Which biaxial strain in the (100) plane gives SrTaNO2 (I4/mcm) the wanted minimum direct gap

The goal is to find the biaxial strain in the (100) plane at which the minimum direct gap of SrTaNO2 (I4/mcm) comes to 0.845 eV, give or take 0.006 eV. The tool for this is PBEsol, run in VASP. Runs were possible at a fixed set of values, namely 0, +1.5, +3 and +4.5 %.

We start at 0 %. The result is 0.777 eV. The first run sat at one end of the range of settings, and its result came out too low. That leaves settings on one side only. The next run, at +1.5 %, gives 0.845 eV. This result is close enough to the target of 0.845 eV. The search is over after two runs.